### Steering K2NaCl3 (P-3m1) towards a target in-plane stress through the biaxial strain in the (0001) plane

At what biaxial strain in the (0001) plane does the in-plane stress of K2NaCl3 (P-3m1) reach -0.3 GPa, to within 0.1 GPa? Calculations with PBEsol in VASP 6.6.1 answer the question. The calculations can only be run at a fixed set of settings, however: -1.5, -0.75, +0.75 and +1.5 %.

We begin at +0.75 %, which yields 0.2 GPa. So far the value is too high. Since more stretching needs more tensile stress, the next setting to try is -0.75 %, which gives -0.2 GPa. The result is within the tolerance, so the search finishes after two runs.